**Tuning the elastic constant C13 of TiH2 (I4/mmm) by pressure**

Aim: the pressure that brings the elastic constant C13 of TiH2 (I4/mmm) to 145.5 GPa, within 2.0 GPa. Method: PBEsol in VASP. My calculations are restricted to the settings 0, 3, 6, 9 and 12 GPa, so I cannot evaluate any value in between.

My first calculation is at 0 GPa, with a result of 126.6 GPa. 3 GPa is my second choice: the first run sat at one end of the available settings and returned a value that was too low, so the remaining options all lie on one side. The run with 3 GPa gives 135.8 GPa. Drawing a straight line through the last two runs puts the target at roughly 6.2 GPa. I take 6 GPa, the nearest available, and get 145.0 GPa. That meets the target of 145.5 GPa within the tolerance, and the search ends after three runs.